The thickness of a film with (001) faces is sought at which TiNbN2 (I4_1/amd) has a surface energy of 1.498 J/m² within 0.005 J/m². Each run is a PBEsol calculation in GPAW 26.7.0. Calculations are available only at 4.3, 6.4, 8.6 and 10.7 Å.

First run: 8.6 Å, with 1.472 J/m².

Too low, with no direction known from one run. A second run at 4.3 Å gives 1.500 J/m².

This meets the target within the tolerance, and no further runs are needed.